This search asks which of 12 crystals of space group I4mm reaches a mean nearest-neighbour distance of 2.060 Å, with a tolerance of 0.030 Å. The calculations use PBEsol in VASP and treat the candidates one by one. For each candidate the mean atomic mass is known in advance, as the following table shows.

| candidate | mean atomic mass (u) |
|---|---|
| CsRb3I2Br2 | 100.37 |
| GdAl3Cu | 60.35 |
| Cs2TeBr5Cl | 92.04 |
| NaAgHgO2 | 72.69 |
| Ca4AsPO | 40.32 |
| LaRhGe3 | 91.94 |
| Rb2Tl2BrCl5 | 83.69 |
| RuWO5 | 52.13 |
| ZrTiVN3 | 38.68 |
| CuAgAu | 122.80 |
| WSnSe5 | 99.63 |
| Ca4SbPO | 47.01 |

Earlier work on crystals of space group I4mm shows a trend that helps here, since a higher mean atomic mass tends to come with a larger mean nearest-neighbour distance. Following this trend, we can pick the next candidate more sensibly.

For Ca4SbPO, the first candidate, the result is 2.570 Å. This is too high, so we next try a crystal with a lower mean atomic mass: ZrTiVN3, whose mean atomic mass is 38.68 u. It gives 2.054 Å. That is close enough to 2.060 Å, which makes this crystal the one we wanted. We needed two runs to find it.